At what biaxial strain in the (001) plane does the in-plane stress of MnCd2Cu (P4/mmm) reach 0.893 GPa, within 0.080 GPa? Calculations with MACE-MPA-0 in MACE are used to answer this. Runs can be performed only at -2.4, -1.2, +1.2 and +2.4 %.

At +2.4 %, the starting point, the result is 1.053 GPa. The last value was too high, and more stretching needs more tensile stress. Accordingly, -1.2 % is tried next and yields -0.595 GPa.

The target falls between the results at -1.2 % and +2.4 %. The setting +1.2 % lies between them, and there the result is 0.637 GPa. The search ends without a setting within the tolerance. Neighbouring settings +1.2 % and +2.4 % give results on either side of 0.893 GPa. Of these, +2.4 % is closer, with 1.053 GPa. Interpolating linearly places the target at about +1.9 %.

Table of runs, in order of execution:

```
strain (%)  in-plane stress (GPa)
2.4                         1.053
-1.2                       -0.595
1.2                         0.637
```